Among 9 crystals of space group I4/mmm, we seek one with a density of 5.48 g/cm³ within 0.05 g/cm³. The density is calculated for one candidate at a time with BLYP in SIESTA 5.4.2.

The following table gives the known mean atomic mass for all candidates.

| candidate | mean atomic mass (u) |
|---|---|
| Sr2HgSn | 123.64 |
| Ta2O5 | 63.13 |
| ZrTi2N3 | 38.16 |
| ZrMn4Al8 | 40.53 |
| HfMn4Al8 | 47.24 |
| Sr2ZrO4 | 47.21 |
| TaMn4Al8 | 47.43 |
| Ca2HgSn | 99.86 |
| TiMn4Al8 | 37.19 |

For crystals of space group I4/mmm, prior data suggest that the mean atomic mass and the density rise together: a higher mean atomic mass mostly coincides with a higher density. This relation is used to guide the search.

The first candidate is TiMn4Al8, with a calculated density of 4.25 g/cm³.

With the result too low, Ca2HgSn is selected for its higher mean atomic mass (99.86 u). Its calculated value is 5.58 g/cm³.

With the result too high, TaMn4Al8 is selected for its lower mean atomic mass (47.43 u). Its calculated value is 5.45 g/cm³.

This crystal is therefore the one sought, and the search ends after three runs.